This search goes through 11 crystals that contain magnesium, one at a time, until one shows a linear thermal expansion coefficient at 300 K of 11.5 ×10⁻⁶/K within 0.3 ×10⁻⁶/K. Method: PBE in Quantum ESPRESSO. Known shear modulus of the candidates, taken from earlier calculations:

\begin{tabular}{lrr}
\hline
candidate & structure & shear modulus (GPa) \\
\hline
MgZnO2 & P4/mmm & 87.73 \\
MgS & rock salt & 51.95 \\
Mg2Si & antifluorite & 45.61 \\
MgTe & rock salt & 31.12 \\
CaMg3O4 & Pm-3m & 98.61 \\
RbKMg2F6 & Fm-3m & 42.06 \\
MgSe & rock salt & 41.60 \\
KMgF3 & cubic perovskite & 43.13 \\
KMgH3 & cubic perovskite & 31.69 \\
CaMgS2 & P4/mmm & 43.03 \\
MgO & rock salt & 117.42 \\
\hline
\end{tabular}

Guide for the choice: in earlier results for crystals that contain magnesium, shear modulus and linear thermal expansion coefficient at 300 K mostly move in opposite directions, a higher shear modulus with a smaller linear thermal expansion coefficient at 300 K.

First candidate: RbKMg2F6, with a linear thermal expansion coefficient at 300 K of 20.4 ×10⁻⁶/K. Since the value is too high, MgO is tried next for its higher shear modulus of 117.42 GPa. It gives 11.5 ×10⁻⁶/K. Close enough to 11.5 ×10⁻⁶/K, so this crystal is the one looked for.